This search looks for the biaxial strain in the (001) plane at which the strain normal to the plane of Hg4Se3S (P-43m) comes to −3.7 %, to within 0.4 %. PBEsol calculations, run in Quantum ESPRESSO 7.5. Only -2.4, -1.2, +1.2 and +2.4 % are open for calculation.

The starting run, at +1.2 %, yields −1.9 %.

Current result: too high. Because a crystal that is stretched in a plane usually gets thinner across it, +2.4 % is the setting to try next. The run gives −3.7 %. Done: −3.7 % at +2.4 %. Two runs in all.